### Finding a crystal with a set longitudinal speed of sound among crystals that contain cobalt

Goal: find among 8 crystals that contain cobalt a crystal whose longitudinal speed of sound is 6.05 km/s, within 0.04 km/s. Each candidate was calculated separately with MACE-MPA-0 in MACE. The table below gives the known mean atomic mass of each candidate.

| candidate | mean atomic mass (u) |
|---|---|
| CoNi2Pt (Pmmm) | 92.85 |
| CdCoNiGe (P4mm) | 75.67 |
| CoNiIrSi6 (Imm2) | 53.15 |
| TaCoSi2Ge2 (R3m) | 73.55 |
| Co2NiRu (P4/mmm) | 69.41 |
| CoRuSiGe (Pmn2_1) | 65.18 |
| Al2Co2Cu (P3m1) | 47.08 |
| CoNi6IrSi8 (Pm) | 51.75 |

Among crystals that contain cobalt, a higher mean atomic mass had mostly gone with a lower longitudinal speed of sound in earlier results, and we chose candidates accordingly.

First calculated was TaCoSi2Ge2, with a longitudinal speed of sound of 5.25 km/s.

Since the result was too low, we chose CoNiIrSi6, with a lower mean atomic mass (53.15 u). Its result was 6.04 km/s.

That matched the target of 6.05 km/s, and no further crystals were checked.